### Dependence of the volume per atom of Mg2Zn2SeS3 (P3m1) on biaxial strain in the (10-10) plane

The question is at which biaxial strain in the (10-10) plane the volume per atom of Mg2Zn2SeS3 (P3m1) comes to 22.76 Å³ to within 0.03 Å³. It is answered by calculations with BLYP+D3 in SIESTA. No setting other than 0, +0.8, +1.6 and +2.4 % can be used in the runs.

An initial run at 0 % returns 22.31 Å³.

The current result is too low. It is known that stretching a crystal usually gives it more volume, so the search moves to +1.6 %, where the value is 22.74 Å³.

The value is within the tolerance, which ends the search after two runs.